**Finding the biaxial strain in the (0001) plane that gives WS2 (P6_3/mmc) a target electronic permittivity**

We want to find the biaxial strain in the (0001) plane at which WS2 (P6_3/mmc) has an electronic permittivity of 11.77, to within 0.03, using PBE+D3(BJ) in VASP. Because runs can only be done at -1.5, 0, +1.5 and +3 %, the question has to be settled at one of these settings.

Starting from 0 %, the result is 11.61. Since the value is too low and one point alone gives no direction, we try −1.5 % next, which yields 11.53. Drawing a straight line through the last two results puts the target near +3.0 %, so we run at +3 %, the closest setting available, and get 12.05. Because the runs at 0 % and +3 % lie on either side of the target, we run at +1.5 % next and obtain 11.79. This meets the tolerance, and the search is finished.